# Picking from crystals with the wurtzite structure a crystal with the right minimum direct gap

To find a crystal with a minimum direct gap of 5.5 eV (within 0.1 eV) among 10 crystals with the wurtzite structure, I ran HSE06@PBE calculations in GPAW 26.7.0, one candidate after another. The structures had already been relaxed with PBEsol before any of these calculations.

The table below lists each candidate together with its mean atomic mass, known beforehand.

| candidate | mean atomic mass (u) |
|---|---|
| LiBr | 43.4 |
| AgCl | 71.7 |
| MgS | 28.2 |
| BP | 20.9 |
| AlSb | 74.4 |
| ZnO | 40.7 |
| GaP | 50.3 |
| AlN | 20.5 |
| BAs | 42.9 |
| ZnSe | 72.2 |

Within crystals with the wurtzite structure, earlier results point to a smaller minimum direct gap for those with a higher mean atomic mass in most cases, so I used that as a guide.

1. The search began with ZnSe, giving 2.4 eV.
2. With the result too low, I turned to MgS, which has a lower mean atomic mass (28.2 u), and obtained 4.5 eV.
3. Being below the target, this pointed towards a lower mean atomic mass, so I took AlN next, with a mean atomic mass of 20.5 u, and got 5.5 eV.

So the answer is AlN, at 5.5 eV, found in three runs.